The minimum direct gap of Ga2O3 (R-3c) depends on the biaxial strain in the (0001) plane. We look for the setting that gives 3.278 eV, within 0.050 eV. Each run uses LDA in GPAW. We take the structures as relaxed with PBEsol. The runs exist for -3, -1.5, 0, +1.5 and +3 %, and for no other settings.

We begin with -1.5 %. This gives 3.108 eV. This is below the target. We do not yet know the direction, so a second run at 0 % follows. It yields 2.931 eV. The linear estimate from the last two runs is about -2.9 %. The nearest setting we can use is -3 %. The result is 3.258 eV. That is close enough to 3.278 eV, and we stop here after three runs.